### The biaxial strain in the (001) plane at which NbVO4 (Cmmm) reaches a chosen density

We look for the biaxial strain in the (001) plane that brings the density of NbVO4 (Cmmm) to 5.312 g/cm³, allowing a deviation of 0.004 g/cm³. The runs are PBEsol calculations carried out in VASP 6.6.1. Here the available settings are 0, +0.5, +1 and +1.5 %, and results exist for no others.

Starting at 0 %, the result is 5.341 g/cm³.

As the value we have is too high, we use the fact that stretching a crystal usually lowers its density to decide where to go next. This points to +1 %, for which the calculation gives 5.283 g/cm³.

A straight line through the last two runs reaches the target at about +0.50 %. The nearest available setting is +0.5 %, which gives 5.312 g/cm³.

With this result inside the tolerance, the search is finished.